I looked among 12 crystals that contain indium for a volume per atom of 13.4 Å³, within 0.8 Å³. The volume per atom was calculated for one candidate after another, with r2SCAN in GPAW 26.7.0. For all candidates, the mean atomic mass was known beforehand. It is listed here.

| candidate | structure | mean atomic mass (u) |
|---|---|---|
| AlInGe4N2 | P-6m2 | 57.5 |
| HfInN2 | P4/mmm | 80.3 |
| YScInN3 | P3m1 | 48.5 |
| InPd | WC type | 110.6 |
| GaInTe2 | I4/mcm | 109.9 |
| AlInO3 | R3c | 38.0 |
| AlInSbP | R3m | 73.6 |
| GaInAs2 | Cm | 83.6 |
| In2BiAs | P-4m2 | 128.4 |
| In2B3N5 | Imm2 | 33.2 |
| NbInPb2O6 | P4/mmm | 71.8 |
| GaIn2Sb2As | P3m1 | 103.0 |

For crystals that contain indium, earlier results indicate that a higher mean atomic mass mostly goes with a larger volume per atom, and I chose the candidates with this in mind.

1. My first calculation was for GaInAs2. The result is 25.6 Å³.
2. Since the result is too high, the next candidate has a lower mean atomic mass. I chose YScInN3 (48.5 u), which gives 12.8 Å³.

This is the crystal sought, with a value that matches 13.4 Å³ within the tolerance.